Calculations with PBEsol, run in the unnamed plane-wave code, were set up to find the biaxial strain in its plane at which the mean nearest-neighbour distance of LaTbTe6 (single layer) reached 3.10 Å, give or take 0.01 Å. Only a fixed set of settings was available for the simulations: -0.8, 0, +0.8 and +1.6 %.

The first run, at +0.8 %, gave 3.14 Å. The value so far was too high. Since stretching a crystal usually moves its atoms apart, the next run used -0.8 %, which gave 3.10 Å. The value was within the tolerance of the target, which ended the search after two runs.